This page records a search for the biaxial strain in the (111) plane that brings the in-plane stress of YZn (CsCl type) to -2.738 GPa (tolerance 0.300 GPa), using PBEsol in VASP. Runs are possible at -2, -1, +1 and +2 % and at no other settings.

I started at +2 %, which gives 2.673 GPa. The result so far is too high. Since more stretching needs more tensile stress, I moved to +1 %, which gives 1.383 GPa. By a straight line through the two latest results the target lies at about -2.2 %. At -2 %, the closest available, I get -2.933 GPa. This lies within the tolerance, which ends the search after three runs.